The aim is to find the strain along a shortest lattice vector under uniaxial stress at which the band gap of Hf3TeSe5 (single layer) comes to 0.307 eV, within 0.008 eV. Calculations with PBE in VASP 6.6.1 are used for this. Only the settings -1.6, -0.8, 0, +0.8 and +1.6 % are available for runs.

Starting at 0 %, the result is 0.449 eV. Since the result lies above the target and the direction is not yet known, a second run is made at +0.8 %, giving 0.456 eV.

The change moved away from the target. A run on the other side, at -1.6 %, gives 0.305 eV. Since this is within the tolerance, the search is closed, having taken three runs in total.